Searching crystals that contain tantalum for a given maximum zone-centre phonon frequency without LO shift

Among 11 crystals that contain tantalum, one with a maximum zone-centre phonon frequency without LO shift of 230.0 cm⁻¹, within 20.0 cm⁻¹, is wanted. Calculations with PET-OMat-S in UPET 0.3.1 treat one candidate at a time.

We know the mean atomic mass of all candidates beforehand. It is given in the table.

```
candidate          mean atomic mass (u)
TaNbW2C4 (P2/m)                      86
Ta3VCrC5 (R3m)                       71
ZrTaCu2 (Pmma)                      100
TiTa8AlC6 (P-6m2)                   100
TiTaCoRu (P4mm)                      97
TaRu3Si2 (P4/mmm)                    90
TaNbMo (P3m1)                       123
Ta3Ni4 (R-3)                        111
TaVH (Cm)                            78
ScTaO4 (I4_1md)                      48
Ta2ZnGe (Pmmm)                      125
```

Among crystals that contain tantalum, a higher mean atomic mass has in earlier results mostly gone together with a lower maximum zone-centre phonon frequency without LO shift. The search draws on this tendency.

1. The search starts with Ta3VCrC5. The result is 654.7 cm⁻¹.
2. Too high a result points to a crystal with a higher mean atomic mass. The choice is TiTaCoRu, with 97 u. It yields 281.7 cm⁻¹.
3. The next candidate, ZrTaCu2, has a higher mean atomic mass of 100 u, since the last result was too high. It gives 260.4 cm⁻¹.
4. This is too high, so a crystal with a higher mean atomic mass comes next. It is Ta3Ni4, with a mean atomic mass of 111 u, and it gives 242.0 cm⁻¹.

With this result the target is met within the tolerance. This crystal is the answer, and the search took four runs.